NbWSi2Ge2 (C2/m): finding the biaxial strain in the (001) plane that gives the wanted mean nearest-neighbour distance

I want to know at which biaxial strain in the (001) plane the mean nearest-neighbour distance of NbWSi2Ge2 (C2/m) reaches 2.64 Å, within 0.01 Å. I answer this with r2SCAN calculations in VASP. The available runs cover -1.6, -0.8, 0, +0.8 and +1.6 % and nothing in between.

My first calculation is at -0.8 %. It gives 2.66 Å. With the value too high, I used what is known from physics: stretching a crystal usually moves its atoms apart. That pointed me to -1.6 %, and the run gave 2.64 Å. That is within the tolerance, so I ended the search here after two runs.